We sought the biaxial strain in the (100) plane at which the minimum direct gap of Hf2GeO6 (C2) reaches 4.50 eV, within 0.01 eV. The minimum direct gap was calculated with PBE in CP2K. Only 0, +1.2, +2.4 and +3.6 % are available as settings for the runs.

Starting at +2.4 %, we obtain 4.46 eV. This is too low. To find the direction, we made a second run at +3.6 %, which gives 4.39 eV. A straight line through the last two runs points to about +1.7 %. The run at +1.2 %, the nearest setting, gives 4.49 eV. This meets the target within the tolerance. The search required three runs.

The following table gives every run, in the order in which it was carried out.

\begin{tabular}{lr}
\hline
strain (\%) & minimum direct gap (eV) \\
\hline
2.4 & 4.46 \\
3.6 & 4.39 \\
1.2 & 4.49 \\
\hline
\end{tabular}